At which pressure does the minimum direct gap of ZrAl2PbO6 (I-42m) come to 2.812 eV, within 0.010 eV? We answer this with PBE+rVV10L calculations in VASP 6.6.1. The crystal structures were relaxed beforehand with r2SCAN. Runs are possible only at 0, 5, 10, 15 and 20 GPa.

Starting at 0 GPa gives 2.840 eV. Result of the first run: too high, at the end of the range of settings. The search therefore continues on the one remaining side, with 10 GPa, which gives 2.709 eV. The target is bracketed by 0 GPa and 10 GPa. At 5 GPa, between them, the result is 2.772 eV. Neither 0 GPa nor 5 GPa, adjacent among the available settings, comes within tolerance of the target, although 2.812 eV lies between their results. The nearer one is 0 GPa (2.840 eV). Interpolating linearly, the target would be reached at about 2.1 GPa.

Runs to date, in order of execution:

```
pressure (GPa)  minimum direct gap (eV)
0                                 2.840
10                                2.709
5                                 2.772
```